### Selecting from crystals of space group R-3m by volume per atom

Among 13 crystals of space group R-3m, a crystal with a volume per atom of 10.191 Å³, within 0.600 Å³, is sought. The candidates are calculated individually with PET-MAD-S 1.6 in UPET 0.3.1. Known values of mean atomic mass for the candidates are listed in the following table.

```
candidate,mean atomic mass (u)
Al7In,38.0
Cs2CdSe2O6,57.5
AlMoN2,37.7
InOF,49.9
Sr2IN,79.0
InAgS2,71.7
Sc3BN4,25.2
Zn6GaBi,83.9
Hf3Ti4N7,58.9
MgAg4Sb2,99.9
NaCu4Sb2,74.4
PtTe,161.3
Zr2Nb3N5,53.1
```

Previous calculations on crystals of space group R-3m show that a larger volume per atom is mostly found together with a higher mean atomic mass. The next candidate is chosen with this in mind.

The search starts with Sr2IN, and the result is 27.049 Å³. Being too high, the last result points to a lower mean atomic mass. Sc3BN4, with 25.2 u, is calculated next and gives 9.871 Å³. This crystal therefore meets the requirement, and the search concludes after two runs.